### Crystals of three elements: selection by band gap

Which of 10 crystals of three elements has a band gap of 3.1 eV, within 0.1 eV? Candidates are run in turn with CAM-B3LYP in VASP. Relaxation of the structures had been done separately with r2SCAN. The table below gives the mean atomic mass of every candidate, known in advance.

\begin{tabular}{lr}
\hline
candidate & mean atomic mass (u) \\
\hline
Sb2SeO2 (I4/mmm) & 70.9 \\
Zr2N2O (I4/mmm) & 45.3 \\
Al6C3N2 (R-3m) & 20.5 \\
SrTiO3 (P2\_1/m) & 36.7 \\
AlGa3Sb4 (P-43m) & 90.4 \\
Ti2N2O (I4/mmm) & 27.9 \\
Ga3Sb2As (Imm2) & 87.9 \\
Al3Sb2As (Imm2) & 66.6 \\
Hf2N2O (I4/mmm) & 80.2 \\
CdHg5Te6 (P31m) & 156.7 \\
\hline
\end{tabular}

Guiding rule, from earlier results for crystals of three elements: the mean atomic mass and the band gap mostly move in opposite directions, so a higher mean atomic mass points to a smaller band gap.

Zr2N2O is calculated first and gives 5.7 eV.

Since the result is above target, AlGa3Sb4 is chosen for its higher mean atomic mass of 90.4 u. It gives 3.1 eV.

The search ends here with this crystal. Total: two runs.